## A target c-axis lattice thermal conductivity at 300 K among crystals of space group P3m1

Which of 10 crystals of space group P3m1 has a c-axis lattice thermal conductivity at 300 K of 7 W/(m K), to within 1 W/(m K)? We calculate the c-axis lattice thermal conductivity at 300 K with PET-MAD-S 1.6 in UPET 0.3.1, one candidate at a time. The following table collects the Debye temperature of the candidates, as found in earlier calculations.

```
candidate    elastic Debye temperature (K)
ZnHgS2                                 216
Al2SbAs                                317
MgZn3Te2Se2                            234
Cd6SeS5                                198
Si5Ge                                  520
Al2InAsP2                              369
AlIn5As2P4                             280
Zn3CdTe2Se2                            217
Si5Sn                                  437
Zn3Hg3Se2S4                            207
```

Earlier results for crystals of space group P3m1 show that those with a higher Debye temperature mostly have a higher c-axis lattice thermal conductivity at 300 K. This guides the choice of the next candidate.

Our first choice is AlIn5As2P4. Its c-axis lattice thermal conductivity at 300 K is 9 W/(m K). The value exceeds the target, so we turn to a crystal with a lower Debye temperature. For Zn3CdTe2Se2, at 217 K, the result is 3 W/(m K). A linear estimate based on the last two results suggests a Debye temperature of about 259 K. We therefore calculate MgZn3Te2Se2, whose Debye temperature of 234 K is the nearest remaining, and find 7 W/(m K). The search is therefore over: this crystal meets the requirement.